The task here is to find the biaxial strain in the (11-20) plane at which AlBP2 (R3m) has a minimum direct gap of 1.329 eV, allowing 0.006 eV either way. The calculations use PBEsol in GPAW. The settings at which I am able to carry out runs are -1.5, -1, -0.5 and 0 %.

A run at 0 % comes first, and it yields 1.443 eV. My first run used a setting at the end of the range, and its value came out too high. Only settings on one side remain, so I try -1 % next, which gives 1.374 eV. The linear estimate from the last two runs puts the target at about -1.65 %. The nearest setting I can use is -1.5 %, and there I get 1.328 eV. This is within the tolerance, so the search ends here.